Which of the elemental crystals has the shear modulus I want?

Which of 9 elemental crystals has a shear modulus of 92 GPa, within 7 GPa? I calculated the shear modulus with PW91 in VASP, one candidate at a time.

For each candidate, the mean nearest-neighbour distance is known from earlier calculations. Here are the values.

```
candidate,mean nearest-neighbour distance (Å)
Cs (bcc),5.31
Ba (bcc),4.33
Ir (fcc),2.75
Pd (fcc),2.79
Ru (fcc),2.70
Ni (fcc),2.49
Pt (fcc),2.81
Rh (fcc),2.71
Ge (P4_32_12),2.53
```

Among elemental crystals, earlier results suggest that a larger mean nearest-neighbour distance mostly goes with a lower shear modulus. That gave me a way to choose.

I began with Pt and got 53 GPa. That is too low, so next comes a crystal with a smaller mean nearest-neighbour distance: Ni, with 2.49 Å. It gives 91 GPa. That value is what I was looking for, so the search ends with this crystal.